**Adjustment of pressure to set the lattice parameter c of HfB2 (P6/mmm)**

At which pressure does the lattice parameter c of HfB2 (P6/mmm) come to 3.406 Å, within 0.002 Å? Runs with PBEsol in CP2K 2026.2 were made to find out. The set of settings was fixed in advance at 0, 2.5, 5 and 10 GPa, so runs could be made at these values only.

At 0 GPa, the first run gave 3.452 Å.

The value so far was too high. Since pressure usually shortens the lattice parameters, the next run used 2.5 GPa, which gave 3.440 Å.

From the last two runs, a linear estimate pointed to about 9.6 GPa. At 10 GPa, the nearest setting available, the result was 3.406 Å.

With this the target was reached within the tolerance. The search took three runs in total.